# Finding the biaxial strain in the (001) plane that gives YCuSO (Pmm2) a chosen density

At which biaxial strain in the (001) plane does the density of YCuSO (Pmm2) come to 4.974 g/cm³? The tolerance is 0.005 g/cm³. To answer this, I ran PBEsol calculations in VASP. Results can be computed for 0, +0.8, +1.6 and +2.4 %, but not for any other setting.

A first run is made at 0 %. It gives 5.007 g/cm³.

So far the result is too high. Since stretching a crystal usually lowers its density, the next setting should be +1.6 %. The run with +1.6 % gives 4.944 g/cm³.

I drew a straight line through the last two results. It meets the target at about +0.84 %. The nearest setting is +0.8 %, which gives 4.976 g/cm³.

The result matches 4.974 g/cm³ within the tolerance. So the search stops after three runs.